Finding the pressure at which MgCoO2 (R-3m) reaches a set density

We look for the pressure that brings the density of MgCoO2 (R-3m) to 5.051 g/cm³, within 0.010 g/cm³, calculating each setting with SevenNet-l3i5 in SevenNet. We can only run the calculations at 0, 2, 4, 6 and 8 GPa.

We start at 0 GPa and get 4.945 g/cm³. The current value is too low. From physics, pressure raises the density. That points us to 4 GPa, and the run gives 5.075 g/cm³.

The target lies between the results at 0 GPa and 4 GPa, so we run at 2 GPa, which lies between them. It gives 5.014 g/cm³. Neither 2 GPa nor 4 GPa gives a result within the tolerance, although the target of 5.051 g/cm³ lies between them and they are neighbours. The better of the two is 4 GPa with 5.075 g/cm³. A straight line through both results crosses the target near 3.2 GPa.